This section determines the volume per atom that brings the pressure of Tl (diamond) to 0.0 GPa within 0.1 GPa. The calculations use BLYP in the unnamed code. We can run the calculation only at 44.67, 46.703, 50.762, 54.823 and 56.853 Å³.

The search opens with a run at 56.853 Å³. It yields -0.8 GPa. So far the value is too low. Given that a smaller volume means a higher pressure, the search turns to 54.823 Å³, where the calculation yields -0.6 GPa. We continue in the same direction, since the last step does not go far enough, and run at 46.703 Å³. This gives 1.0 GPa. From a linear estimate through the last two points, the target lies at about 51.8 Å³. At 50.762 Å³, the closest available setting, the calculation gives 0.0 GPa. With this value inside the tolerance, the search stops. It takes four runs in all.